Which biaxial strain in the (0001) plane brings the minimum direct gap of SiC (R3m) to 2.894 eV? We accept results within 0.007 eV. Each run is done with SIESTA 5.4.2 at the vdW-DF-cx level. The geometries come from an earlier relaxation with PBEsol. The list of possible settings is fixed: 0, +1.5, +3 and +4.5 %. Runs at other settings are not possible.

Starting point: 0 %. This gives 2.915 eV. Run one sat at the edge of the available settings. The value it gave was too high. So the search can only move one way from here. Next up is +3 %, which gives 2.845 eV.

A straight line through the last two points hits the target near +0.9 %. Running at +1.5 %, the closest setting, gives 2.896 eV. This value is close enough to the target of 2.894 eV. The search took three runs.